A crystal with a volume per atom of 31.0 Å³ (tolerance 0.7 Å³) is sought among 14 crystals of space group R3m. Each candidate is calculated in turn, using PBE in GPAW. Known mean atomic masses of the candidates:

```json
[
  {"candidate": "TiTaAlC", "mean atomic mass (u)": 67.0},
  {"candidate": "TaGaC2", "mean atomic mass (u)": 68.7},
  {"candidate": "GeS", "mean atomic mass (u)": 52.3},
  {"candidate": "KNaNb2O6", "mean atomic mass (u)": 34.4},
  {"candidate": "CdPbSe2", "mean atomic mass (u)": 119.4},
  {"candidate": "NbSiC2", "mean atomic mass (u)": 36.3},
  {"candidate": "GaInSbN", "mean atomic mass (u)": 80.1},
  {"candidate": "Ti2Pt2SiGe", "mean atomic mass (u)": 97.8},
  {"candidate": "Tl3AsSe3", "mean atomic mass (u)": 132.1},
  {"candidate": "Ni3PtSn4", "mean atomic mass (u)": 105.7},
  {"candidate": "InAuSeS", "mean atomic mass (u)": 105.7},
  {"candidate": "Li4Ga3InSe8", "mean atomic mass (u)": 61.5},
  {"candidate": "MgPbTeSe", "mean atomic mass (u)": 109.5},
  {"candidate": "TaAlSiC", "mean atomic mass (u)": 62.0}
]
```

Previous results show that, for crystals of space group R3m, the mean atomic masses and volumes per atom mostly rise together: a higher mean atomic mass goes with a larger volume per atom. The choice was made accordingly.

TiTaAlC is calculated first: 14.3 Å³.

Too low. Next is Tl3AsSe3, whose mean atomic mass is higher (132.1 u). Result: 31.3 Å³.

This crystal is the one sought, and the search ends here.